Which of these 13 crystals of space group P3 has a Debye temperature of 776.05 K, within 10.00 K? We calculate the Debye temperature one candidate at a time, using PET-OMat-S in UPET 0.3.1. From earlier calculations, the mean nearest-neighbour distance of every candidate is known. It is listed below.

<table>
<tr><th>candidate</th><th>mean nearest-neighbour distance (Å)</th></tr>
<tr><td>Ni3SeS</td><td>2.2858</td></tr>
<tr><td>ZrSi5SnC5</td><td>2.0048</td></tr>
<tr><td>Ta3VCr2C6</td><td>2.0126</td></tr>
<tr><td>Ca3Ag3AsP2</td><td>2.7926</td></tr>
<tr><td>TaSi5SnC5</td><td>1.9939</td></tr>
<tr><td>Sc3Al3GaIn4BN12</td><td>1.9306</td></tr>
<tr><td>MgBe4CdTe6</td><td>2.5157</td></tr>
<tr><td>TaNbVN3</td><td>2.0354</td></tr>
<tr><td>Si5SnPbC5</td><td>1.9986</td></tr>
<tr><td>Al5GaAsPN4</td><td>1.9941</td></tr>
<tr><td>Sc3Al3Ga2In3BN12</td><td>1.9203</td></tr>
<tr><td>Si5GeSnC5</td><td>1.9734</td></tr>
<tr><td>Sc3Al3Ga3In2BN12</td><td>1.9101</td></tr>
</table>

Earlier results for crystals of space group P3 show that a larger mean nearest-neighbour distance mostly goes with a lower Debye temperature. This guides the choice.

1. We start with Ca3Ag3AsP2. Result: 328.05 K.
2. The result is below target. We move to a smaller mean nearest-neighbour distance and pick Si5GeSnC5 (1.9734 Å). Result: 773.79 K.

That matches the target of 776.05 K. This is the crystal sought.